Setting the biaxial strain in the (001) plane for a target band gap in Si2As3PO14 (P1)

For Si2As3PO14 (P1), the goal is a band gap of 2.493 eV, with a tolerance of 0.020 eV. The setting to vary is the biaxial strain in the (001) plane, and each run is a PBEsol calculation in GPAW 26.7.0. The available runs cover -2, -1, 0, +1 and +2 % and nothing in between.

We start at 0 % and obtain 2.749 eV. The value is above the target. One point gives no direction, so we try -2 % next and get 2.938 eV. A straight line through the last two runs reaches the target at about +2.7 %. The nearest available setting is +2 %, which gives 2.496 eV. This result falls inside the tolerance, and the search stops here.